Using r2SCAN+D3(BJ)-ATM in the unnamed plane-wave code, I vary the pressure until the volume per atom of As2H2C9S2Cl2 (P-1) is 15.0 Å³ to within 0.1 Å³. The settings open to me are 0, 0.5, 1 and 2 GPa, and nothing else.

At 0 GPa the result is 16.1 Å³.

The current value is too high, and pressure lowers the volume per atom. That points me to 1 GPa, which came out at 15.0 Å³.

This is within tolerance, so the search ends after two runs.